Selecting among crystals that contain tellurium by effective electron mass

This section looks for one among 16 crystals that contain tellurium with an effective electron mass of 0.344 mₑ, within 0.010 mₑ. Candidates are calculated one at a time with r2SCAN in the unnamed plane-wave code. The table below lists the band gap of each candidate. These values come from earlier calculations.

| candidate | structure | band gap (eV) |
|---|---|---|
| LiInTe2 | P3m1 | 0.739 |
| Cd6TeS5 | C2 | 1.293 |
| MgZn3Te2Se2 | C2 | 1.986 |
| AgInTe2 | I-42d | 0.549 |
| Zn3HgTeS3 | Cm | 0.429 |
| AlAgSiTe3Se | P1 | 1.726 |
| Zn5Cd2Te6S | R3m | 0.667 |
| Li2Al3AgTe6 | P31m | 0.744 |
| GaInAg2TeSe3 | P1 | 0.617 |
| MgZnCd2Te4 | Pm | 1.585 |
| AlInAg2Te4 | P222_1 | 1.037 |
| CsNaTe | P4/nmm | 1.765 |
| MgZn2Cd2Te5 | R3m | 1.297 |
| Zn2TeSe | I-42d | 1.734 |
| Ga2TeSeS | Cc | 2.255 |
| ZnBe3Te2S2 | R3m | 2.071 |

Among crystals that contain tellurium, the band gap and the effective electron mass mostly rise together. So a larger band gap points to a larger effective electron mass. This guides the next choice.

The first calculation is for ZnBe3Te2S2. Its effective electron mass is 0.396 mₑ. This lies above the target. A crystal with a smaller band gap is tried next: CsNaTe, at 1.765 eV. The result is 0.344 mₑ. The value is close enough to 0.344 mₑ. This crystal is therefore the answer.